The search covers 9 crystals with the fluorite structure. For each candidate, VASP calculates the density with PBEsol. The target is 5.19 g/cm³, with a tolerance of 0.20 g/cm³. The mean atomic mass of every candidate is already known and is listed below.

| candidate | mean atomic mass (u) |
|---|---|
| NbSi2 | 50 |
| RuGe2 | 82 |
| IrMo2 | 128 |
| GeF2 | 37 |
| AuSb2 | 147 |
| CoRu2 | 87 |
| RhMo2 | 98 |
| MgF2 | 21 |
| CrH2 | 18 |

The choice of candidates is guided by earlier results for crystals with the fluorite structure. In these, the density is mostly higher when the mean atomic mass is higher.

The search starts with MgF2. The result is 3.47 g/cm³.

The target is higher than this result. The next choice is NbSi2, whose mean atomic mass is higher, at 50 u. It gives 4.63 g/cm³.

Since the value is too low, the next crystal needs a higher mean atomic mass. RuGe2 has a mean atomic mass of 82 u. Its calculated value is 8.12 g/cm³.

The search is complete, and it did not find the wanted crystal. Its mean atomic mass should fall between 50 u and 82 u, given the results and the rule used to choose candidates. No remaining candidate falls there. The closest result, 4.63 g/cm³, belongs to NbSi2. This took three runs in all.